### A target maximum gap near the Fermi level among lanthanum-doped crystals

The task is to find, among 10 lanthanum-doped crystals, a crystal with a maximum gap near the Fermi level of 3.189 eV, to within 0.100 eV, calculating one candidate at a time with PBE in the unnamed code. Earlier calculations provide the change in volume per atom for all of the candidates, collected in this table:

```
candidate	crystal structure	defect	change in volume (%)
ScTaO4	C2/c	La-doped, cell of 24 atoms	5.93
BaSrHfTiO6	F-43m	La-doped, cell of 40 atoms	-0.55
Mg2ZnCdO4	Cm	La-doped, cell of 32 atoms	4.34
Mg2Zn3O5	R-3m	La-doped, cell of 40 atoms	6.63
Sr2NiTeO6	I4/m	La-doped, cell of 50 atoms	0.66
Y2O3	P-3m1	La-doped, cell of 45 atoms	1.21
Ba3P4	Fdd2	La-doped, cell of 28 atoms	-2.14
KBa4Sb3O	Fmmm	La-doped, cell of 36 atoms	-1.36
Ba3NaRu2O9	P6_3/mmc	La-doped, cell of 30 atoms	-2.36
BaSrIn2O5	Cc	La-doped, cell of 36 atoms	-0.30
```

Earlier results for lanthanum-doped crystals show that a larger change in volume per atom mostly goes with a larger maximum gap near the Fermi level, and we use that to pick the next candidate. The first calculation is for La-doped Ba3P4, and the result is 0.429 eV. Since that is too low, La-doped ScTaO4, with a larger change in volume per atom of 5.93 %, is next. Result: 3.789 eV. Following a straight line through the last two results lands at a change in volume per atom near 4.49 %. La-doped Mg2ZnCdO4, at 4.34 %, is the nearest remaining match, and it gives 0.986 eV. So here is where the search ends up. Going by the results so far and the rule we used to steer it, the crystal we want should have its change in volume per atom somewhere between 4.34 % and 5.93 %, but none of the untried candidates falls in that window. After three runs, the closest we got was the value of La-doped ScTaO4, at 3.789 eV.